**Pressure required for a target density in MgNi3C (Pm-3m)**

For MgNi3C (Pm-3m), runs with PBE in VASP were used to locate the pressure that gives a density of 6.63 g/cm³ ± 0.02 g/cm³. Results exist for the settings 0, 3, 6, 9 and 12 GPa only. Intermediate settings were not computed.

The search begins at 12 GPa, where the result is 6.72 g/cm³.
As pressure raises the density, and the value obtained so far was too high, the search continued with 9 GPa. The result was 6.63 g/cm³.
As the result falls within the tolerance, the search is complete.